At which pressure does the mean nearest-neighbour distance of Si3Ge (P3m1) reach 2.3488 Å, within 0.0008 Å? Calculations with PBEsol in Quantum ESPRESSO 7.5 answer this. The choice of setting is restricted to 0, 0.5, 1 and 2 GPa.

A first run at 0 GPa yields 2.3657 Å. The value so far is too high. Since pressure usually brings the atoms closer together, the next setting is 1 GPa, which gives 2.3571 Å. The last two runs, joined by a straight line, reach the target at about 1.97 GPa. The run at 2 GPa, the nearest setting, yields 2.3488 Å. This meets the target within the tolerance, and no further runs are needed.